The question is at which biaxial strain in the (001) plane the volume per atom of MgCu2SnS4 (I-4) reaches 21.365 Å³, within 0.020 Å³. This can be answered with calculations using PBE in SIESTA. Only the following settings can be run: 0, +1, +2 and +3 %.

The first calculation is at +1 % and yields 21.519 Å³. Here it helps to recall that stretching a crystal usually gives it more volume. The value is currently too high, so the next run uses 0 % and gives 21.372 Å³. That falls within the tolerance around the target, which ends the search.